Which of 11 crystals of space group Fd-3m that contain oxygen reaches a density of 6.40 g/cm³, within 0.20 g/cm³? Each candidate is calculated in turn with CHGNet 0.3.0 in the chgnet package. The mean atomic mass of each candidate is already known and is listed below.

| candidate | mean atomic mass (u) |
|---|---|
| Ca2Ta2O7 | 50 |
| Cu3O4 | 36 |
| CuO2 | 32 |
| SiO2 | 20 |
| Ga3O4 | 39 |
| RbAlO2 | 36 |
| Co3O4 | 34 |
| CsAlO2 | 48 |
| KAlO2 | 25 |
| La2Ti2O7 | 44 |
| In2Ge2O7 | 44 |

Since earlier results for crystals of space group Fd-3m that contain oxygen mostly pair a higher mean atomic mass with a higher density, the search is steered accordingly.

1. The calculation for SiO2, taken first, yields 1.92 g/cm³.
2. Since the result is too low, CsAlO2 is taken next, with its higher mean atomic mass of 48 u. It gives 4.61 g/cm³.
3. This result is too low, so a crystal with a higher mean atomic mass is taken next: Ca2Ta2O7, with a mean atomic mass of 50 u. It gives 6.28 g/cm³.

After three runs, Ca2Ta2O7 gives 6.28 g/cm³ and so meets the target.